We wish to determine the strain along [0001] under uniaxial stress that brings the band gap of AlCuO2 (P6_3/mmc) to 2.272 eV, to within 0.020 eV. The calculations are made in FLEUR with PBE. It should be mentioned that the crystal structures were taken from an earlier relaxation with PBEsol. The available settings are limited to -4.5, -3, -1.5 and 0 %, and the answer must be sought among these.

A first calculation is made at 0 %. The result is 1.974 eV. With the first run at an end of the range and its result too low, the remaining candidates lie on one side. −3 % is run next and gives 2.259 eV. The value agrees with the target of 2.272 eV within the tolerance, which concludes the search after two runs.